Using Quantum ESPRESSO and PBEsol, we sought the share of F replaced by H at which the Poisson's ratio of NaF (rock salt) comes to 0.173, with a tolerance of 0.003. The possible settings are 0, 25, 50, 75 and 100 %, and no others.

At 0 %, the starting value is 0.233. With the first run at an extreme setting and its value too high, the search can only continue to one side. 50 % gives 0.211. Right direction, too short a step. Going on to 100 % gives 0.171. The result is within tolerance, which ends the search after three runs. Interpolation between the runs gives about 97.5 % for exactly 0.173.